The aim was to find, among 15 crystals that contain zirconium, a crystal with an elastic constant C11 of 204.92 GPa within 10.00 GPa. Calculations used SevenNet-l3i5+D3(BJ) in SevenNet, one candidate after another.

The table below lists the volume per atom of each candidate from earlier calculations.

```json
[
  {"candidate": "Zr2BrN2Cl", "structure": "R3m", "volume per atom (Å³)": 18.04},
  {"candidate": "ZrHfGe2O8", "structure": "I-4m2", "volume per atom (Å³)": 11.84},
  {"candidate": "ZrHfGe2O8", "structure": "I-4", "volume per atom (Å³)": 10.54},
  {"candidate": "Ba2ZrSnO6", "structure": "P4/mmm", "volume per atom (Å³)": 14.79},
  {"candidate": "Zr2SiGeO8", "structure": "I-4m2", "volume per atom (Å³)": 11.59},
  {"candidate": "Zr2GeO6", "structure": "P-3m1", "volume per atom (Å³)": 10.59},
  {"candidate": "ZrPbBr6", "structure": "P312", "volume per atom (Å³)": 34.38},
  {"candidate": "ZrTiS4", "structure": "P-3m1", "volume per atom (Å³)": 20.06},
  {"candidate": "Zr3Hf2O10", "structure": "R-3m", "volume per atom (Å³)": 11.01},
  {"candidate": "ZrZnO3", "structure": "R3c", "volume per atom (Å³)": 11.94},
  {"candidate": "ScZrTiTaO8", "structure": "I-4", "volume per atom (Å³)": 10.65},
  {"candidate": "ZrHfSiGeO8", "structure": "I-4", "volume per atom (Å³)": 10.19},
  {"candidate": "Zr4HfO10", "structure": "I4/mmm", "volume per atom (Å³)": 11.10},
  {"candidate": "ZrO2", "structure": "P4_2/nmc", "volume per atom (Å³)": 11.48},
  {"candidate": "Zr3HfS8", "structure": "R-3m", "volume per atom (Å³)": 22.31}
]
```

Earlier results for crystals that contain zirconium show that those with a larger volume per atom mostly have a lower elastic constant C11. We used this to guide the choice. The first candidate is Zr3Hf2O10. Its elastic constant C11 is 364.29 GPa. The result exceeds the target. Zr2BrN2Cl, with its larger volume per atom of 18.04 Å³, gives 161.32 GPa. A straight line through the last two results points to a volume per atom near 16.53 Å³. The nearest candidate left is Ba2ZrSnO6 (14.79 Å³), and it gives 289.39 GPa. The search ended without a match. From the results so far and the search rule, the wanted crystal should have a volume per atom between 14.79 Å³ and 18.04 Å³. None of the untried candidates lies in this range. The closest result was that of Zr2BrN2Cl, with 161.32 GPa.